Locating a crystal with a chosen volume per atom among crystals of four elements

Which of 10 crystals of four elements has a volume per atom of 13.40 Å³, within 0.80 Å³? We answer this by calculating one candidate at a time with HSE12s in the unnamed plane-wave code.

Each candidate is listed below with its mean atomic mass, which is known in advance.

```
candidate,structure,mean atomic mass (u)
CdAu2SiTe4,I-42m,130.6
Al4Co2RhRu,I4/mmm,53.7
Cu3AsSe3S,R3m,66.8
In8CoCuPd2,I4/mmm,104.5
YScAg2S4,Cmm2,59.7
AlGaAu2O4,R-3m,69.3
Ga2Cu2TeS3,C2,61.3
Cu2ZnSnS4,I-4,54.9
Sr2CaRuO6,I4/m,41.2
CdAu2GeTe4,I-42m,136.2
```

Earlier results for crystals of four elements show that those with a higher mean atomic mass mostly have a larger volume per atom. This guides the choice of the next candidate.

For Cu2ZnSnS4, the first candidate, the volume per atom is 20.32 Å³. The result is above the target. We therefore choose a candidate with a lower mean atomic mass, namely Sr2CaRuO6 (41.2 u), and obtain 13.30 Å³. That meets the target of 13.40 Å³, so the search stops with this crystal.